I went looking among 9 crystals of space group P3m1 that contain nitrogen for one with an effective hole mass of 0.841 mₑ (tolerance 0.020 mₑ), running FLEUR with WC on one candidate after another. The atomic positions and cells were taken from a prior PBE relaxation. For each candidate, the minimum direct gap is known from calculations done before:

```
candidate	minimum direct gap (eV)
B2PN	0.902
ScAl2GaN4	2.727
YAl2GaN4	2.086
YScAlN3	1.471
ZnSiN2	0.625
Sc2InBN4	1.038
Sc2AlInN4	1.591
YAlN2	2.482
Al2GaInN4	1.010
```

For crystals of space group P3m1 that contain nitrogen, previous results suggest that a larger minimum direct gap tends to mean a larger effective hole mass, and I picked candidates accordingly.

1. The first crystal I calculated was ZnSiN2, which gave 0.590 mₑ.
2. Too low. Next I took Al2GaInN4, whose minimum direct gap is larger (1.010 eV), and got 0.609 mₑ.
3. That was too low. I tried YScAlN3 next, with a minimum direct gap of 1.471 eV, which is larger, and found 0.422 mₑ.
4. YScAlN3 went the wrong way, contrary to what I expected from its minimum direct gap. So minimum direct gap is only part of the picture, and I continued. As the last result was too low, the search moved to a larger minimum direct gap and took YAl2GaN4 (2.086 eV), giving 0.853 mₑ.

So this is the crystal I was looking for, and I stopped after four runs.